Which value of the strain along [0001] under uniaxial stress gives Si5Pb (P3m1) the wanted mean nearest-neighbour distance

This section finds the strain along [0001] under uniaxial stress that gives Si5Pb (P3m1) a mean nearest-neighbour distance of 2.4091 Å, within 0.0020 Å. All runs used MACE-MPA-0 as implemented in MACE. Only -2.4, -1.2, 0, +1.2 and +2.4 % are available as settings for the runs.

The run at 0 % gives 2.4186 Å. It is known that stretching a crystal usually moves its atoms apart. The result so far was too high, so the next setting was -2.4 %. This gave 2.4022 Å. The linear estimate is -1.4 %. The nearest setting we can use is -1.2 %. It gives 2.4100 Å. This meets the target within the tolerance. The search required three runs.

The table summarizes the runs described above in chronological order.

```
strain (%)  mean nearest-neighbour distance (Å)
0                                        2.4186
-2.4                                     2.4022
-1.2                                     2.4100
```